Which strain along [111] under uniaxial stress gives SrGe2PbO6 (Fm-3m) a uniaxial stress of -2.924 GPa, within 0.600 GPa? Runs with r2SCAN in VASP settle this. Restrict the search to -1.5, -0.75, +0.75 and +1.5 %, since these are the only settings at which runs can be carried out.

A first calculation at +1.5 % yields 5.351 GPa. The current result is too high. Given that more stretching needs more tensile stress, +0.75 % is the sensible next choice, and it yields 2.746 GPa. Linearly, the target would lie at about -0.88 %. The closest setting available is -0.75 %. It gives -2.884 GPa. That is close enough to the target, so we stop here.